Selecting from crystals that contain germanium by formation energy

Among 10 crystals that contain germanium, one with a formation energy of -2.9694 eV/atom, within 0.1000 eV/atom, is sought. Candidates are calculated one at a time with LDA in GPAW 26.7.0. The following table gives, for each candidate, the volume per atom obtained in earlier calculations.

| candidate | structure | volume per atom (Å³) |
|---|---|---|
| YTaGe2O6 | Fm-3m | 13.5 |
| WMoSi2Ge2 | P4mm | 13.8 |
| HfGeO3 | R3m | 13.5 |
| Ge2SnTe2Se | P3m1 | 25.5 |
| ZrNbSiGe | Pmm2 | 16.7 |
| ZrHfGe2 | P4/mmm | 19.1 |
| ZrHfGe2O8 | I-4m2 | 11.4 |
| GePbTeSe | R3m | 26.4 |
| CaScGeH | P-6m2 | 18.1 |
| GeSnSeS | P4/mmm | 22.2 |

The choice is guided by earlier results for crystals that contain germanium, in which the formation energy is mostly higher where the volume per atom is larger. The search starts with HfGeO3, which gives -2.7733 eV/atom. Since the result lies above the target, the next candidate should have a smaller volume per atom. The choice is ZrHfGe2O8 (11.4 Å³), giving -2.9108 eV/atom. The result meets the target of -2.9694 eV/atom within the tolerance, so this is the crystal sought.